### Solution: choosing one of the crystals that contain tungsten by its density

I search 11 crystals that contain tungsten for a density of 3.549 g/cm³, allowing 0.300 g/cm³. One candidate at a time, I compute the density with PBE+D4 in VASP. For every candidate the mean atomic mass is known beforehand:

```
candidate    structure  mean atomic mass (u)
WF                 R3m                 101.4
W3Bi        Cu3Au type                 190.1
WS2                R3m                  82.7
WC                Cmmm                  97.9
WSe2          P6_3/mmc                 113.9
AuW        zinc blende                 190.4
WCl6               R-3                  56.6
WC           rock salt                  97.9
WSi2            P6_222                  80.0
WGe          rock salt                 128.2
WS2           P6_3/mmc                  82.7
```

Earlier results for crystals that contain tungsten show that those with a higher mean atomic mass mostly have a higher density. I use this to choose the next candidate.

The first candidate is WS2 (R3m). Its density is 7.852 g/cm³. Too high. I move to a lower mean atomic mass and choose WCl6 (56.6 u), which gives 3.622 g/cm³. That matches the target of 3.549 g/cm³ within the tolerance, so I stop here.